Finding a target mean nearest-neighbour distance for YC2 (I4/mmm) by varying the strain along [001] under uniaxial stress

Here we search for the strain along [001] under uniaxial stress that gives YC2 (I4/mmm) a mean nearest-neighbour distance of 1.664 Å, with a tolerance of 0.002 Å, by running r2SCAN calculations in the unnamed plane-wave code. Runs are available at -3, -2, -1 and 0 % and at no other settings.

A first calculation at 0 % yields 1.677 Å. A value that is too high can be corrected with some basic physics: stretching a crystal usually moves its atoms apart. So we move to −2 %. This gives 1.653 Å.

The straight line through our last two points crosses the target near −1.1 %. Running at −1 %, the closest setting, gives 1.665 Å. That result is close enough to 1.664 Å, and we can stop.

The runs described so far are summarised below, in the order in which they were done.

```
strain (%)  mean nearest-neighbour distance (Å)
0                                         1.677
−2                                        1.653
−1                                        1.665
```